### Searching crystals of space group R3 for a target band gap

The search covers 15 crystals of space group R3 and seeks a band gap of 3.879 eV, within 0.200 eV. The band gap of each candidate is calculated separately with r2SCAN in VASP 6.6.1. All calculations start from structures relaxed beforehand with PBE.

The candidates and their known mean atomic mass are listed in the table below.

| candidate | mean atomic mass (u) |
|---|---|
| Mg2TiSiO6 | 22.1 |
| Al2RuBiO6 | 46.0 |
| MnSnTe3 | 111.3 |
| Co3PdSi3Ge | 55.0 |
| Ti2AgSbO6 | 42.1 |
| ScAl2BiO6 | 40.4 |
| Fe2RuBiO6 | 51.8 |
| LaYAlGaO6 | 42.1 |
| Sc2TaNbSe6 | 83.8 |
| Hf3Ge3N8 | 61.8 |
| FeRuBi2O6 | 67.1 |
| Li2ZrMoO6 | 29.7 |
| Ru4SiGe3 | 81.3 |
| AlB6Sb7 | 67.4 |
| Sc2TiBiO6 | 44.3 |

Among crystals of space group R3, a higher mean atomic mass mostly goes with a smaller value of band gap, according to earlier results. The search makes use of this.

For Hf3Ge3N8, the first candidate, the calculation gives 1.451 eV.

Too low a value calls for a lower mean atomic mass, so Li2ZrMoO6 (29.7 u) follows. It gives 2.946 eV.

The result lies below the target. The search therefore moves to Mg2TiSiO6, whose mean atomic mass is lower at 22.1 u, and obtains 3.831 eV.

With this result the search for a crystal matching 3.879 eV is complete.